The minimum direct gap of crystals that contain iodine compared with a target value

The task is to find, among 9 crystals that contain iodine, one with a minimum direct gap of 2.70 eV, to within 0.06 eV. Each candidate is calculated separately with PBEsol in the unnamed plane-wave code.

Earlier calculations give the volume per atom for every candidate, as listed below.

```
candidate,volume per atom (Å³)
PbI2 (2H-MoS2 type),37.9
CrI3 (BiI3 type),29.8
CdI2 (CdI2 type),32.6
TlSnI3 (Cmcm),38.4
AgI (rock salt),26.8
LuI3 (ReO3 type),49.9
CuI (zinc blende),26.2
Ag3SI (Pm-3m),23.1
KI (zinc blende),60.5
```

Earlier data on crystals that contain iodine show a tendency that helps here. Those with a larger volume per atom mostly also have a larger minimum direct gap, and the next candidate is chosen accordingly. The search starts with CuI, which gives 1.17 eV. The value is too low. A larger volume per atom should help, so LuI3 (49.9 Å³) is next. Its result is 2.66 eV. The search ends with LuI3, whose value of 2.66 eV meets the target of 2.70 eV. It took two runs.